A screen of crystals of four elements by band gap

Calculations with PBE0, run in VASP 6.6.1, are made one candidate at a time to find which of 8 crystals of four elements reaches a band gap of 1.83 eV, within 0.10 eV. Before these calculations, all structures were relaxed with PBE.

Each candidate is listed here with its mean atomic mass, which needs no new calculation.

<table>
<tr><th>candidate</th><th>mean atomic mass (u)</th></tr>
<tr><td>TiSiN2O (Cm)</td><td>24</td></tr>
<tr><td>BaCaHf2O6 (P4/mmm)</td><td>63</td></tr>
<tr><td>Cr4AlCuS8 (F-43m)</td><td>40</td></tr>
<tr><td>Cd7Te4Se2S (Cm)</td><td>106</td></tr>
<tr><td>Al3InSb2P2 (Cm)</td><td>63</td></tr>
<tr><td>YScAl2N4 (Pmm2)</td><td>30</td></tr>
<tr><td>Na3NbH6O7 (R3)</td><td>16</td></tr>
<tr><td>GaInCu2O4 (Pnnm)</td><td>47</td></tr>
</table>

Earlier results indicate that, for crystals of four elements, the band gap is mostly smaller where the mean atomic mass is higher. The choice of candidates follows this pattern.

The first candidate is GaInCu2O4, and its band gap comes out as 2.50 eV.

Too high. A higher mean atomic mass should help, so BaCaHf2O6 (63 u) comes next and yields 5.88 eV.

Contrary to the rule of thumb, BaCaHf2O6 took the value further from the target. The mean atomic mass is clearly not all that counts, and the search continues. To bring the value down, the search moves to a higher mean atomic mass. With 106 u, Cd7Te4Se2S is chosen, and it gives 1.78 eV.

With 1.78 eV, Cd7Te4Se2S meets the target, after three runs in all.